Finding a crystal with a chosen effective hole mass among sheets that contain sulfur

I want to find, among 10 sheets that contain sulfur, one with an effective hole mass of 0.684 mₑ, within 0.080 mₑ. I compute the candidates one after another with LDA in CP2K. For the structures, I used those obtained earlier by relaxation with PBE+D3(BJ). Earlier calculations give the following band gap for the candidates.

| candidate | form | band gap (eV) |
|---|---|---|
| In6TeSe4S | single layer | 1.39 |
| GaIn5Se5S | single layer | 1.49 |
| ZrSn2S6 | 2 layers | 0.69 |
| Ga2In4Se5S | 2 layers | 0.94 |
| InBi2SbTe4S2 | single layer | 0.70 |
| Zr2Se3S3 | single layer | 0.35 |
| MoS2 | 4 layers | 0.85 |
| InS | 5 layers | 1.18 |
| ZnGa2S4 | single layer | 0.94 |
| Mo2SeS3 | 2 layers | 1.15 |

Earlier results for sheets that contain sulfur show that those with a larger band gap mostly have a larger effective hole mass. I use this to guide the choice of the next candidate. Run 1: Mo2SeS3, with an effective hole mass of 1.110 mₑ. With the result above the target, I go to a smaller band gap and calculate Ga2In4Se5S (0.94 eV). It gives 2.372 mₑ. The result for Ga2In4Se5S went against the expected direction, so the band gap is not all that matters. I carry on with the search. Since the result exceeds the target, I choose Zr2Se3S3, with a smaller band gap of 0.35 eV. It yields 0.227 mₑ. The last value is too low. I continue with ZrSn2S6, whose band gap of 0.69 eV is larger, and get 0.310 mₑ. The value is below the target. I move to MoS2, whose band gap is larger (0.85 eV), and obtain 0.658 mₑ. This is the crystal sought. The search is complete.